The task is to find the pressure at which the volume per atom of Cs2AgSbCl6 (Fm-3m) reaches 27.893 Å³, within 0.200 Å³. We answer this with PBEsol calculations in VASP. Only the settings 0, 2, 4 and 6 GPa can be used for runs.

At 0 GPa, the first calculation gives 29.492 Å³.

The next run uses 2 GPa. It was chosen because the value so far is too high and because pressure lowers the volume per atom. The result is 27.907 Å³. Since this is close enough to 27.893 Å³, within the tolerance, no further runs are needed. The search took two runs in total.